### Setting strain along [001] under uniaxial stress to reach a chosen minimum direct gap in KZnF3 (cubic perovskite)

The aim is to find the strain along [001] under uniaxial stress at which KZnF3 (cubic perovskite) attains a minimum direct gap of 8.94 eV (tolerance 0.01 eV). Calculations with G0W0@PBE in ABINIT 10.8.3 are used to answer this. All calculations start from geometries previously relaxed with PBEsol. Results can be obtained at -2, -1, 0, +1 and +2 %. Intermediate or additional settings are not available.

The search begins at 0 %, which gives 8.90 eV. Since the value is too low and the direction is not yet known, +1 % is tried next. The result is 8.85 eV. A linear estimate from the last two results places the target near -0.8 %. At -1 %, the closest setting available, the value is 8.94 eV. This lies within the tolerance, and the search ends here.